At which biaxial strain in the (10-10) plane does the minimum direct gap of GaInO3 (R32) reach 1.703 eV? A deviation of 0.006 eV is allowed. The runs use PBE in VASP 6.6.1. The settings at which a calculation may be performed are restricted to -2.25, -1.5, -0.75 and 0 %.

The first result is 1.659 eV. It comes from the run at −1.5 %.

The result falls short of the target. A second run is needed to find the direction. At −2.25 % the value is 1.700 eV. The target is met within the tolerance. That ends the search after two runs.